Our aim is to find the biaxial strain in the (001) plane at which AlGaIn2O6 (Cm) has a band gap of 1.47 eV, within 0.03 eV. To this end we carry out a series of PBE calculations in Quantum ESPRESSO 7.5. The calculations, however, can be carried out only at 0, +1, +2 and +3 %, so any answer has to come from among these settings.

At +1 %, the first calculation gives a value of 1.55 eV. That lies above the target. With only one run we do not yet know which way to move, so we add a run at 0 %, which yields 1.63 eV. A linear estimate from the last two runs places the target near +2.0 %. The nearest setting we can use is +2 %, and there the calculation gives 1.42 eV. No available setting meets the target of 1.47 eV. It lies between the results for +1 % and +2 %, which are neighbours, but both miss the tolerance. Of these, +2 % comes closest with 1.42 eV, and linear interpolation places the target at about +1.6 %.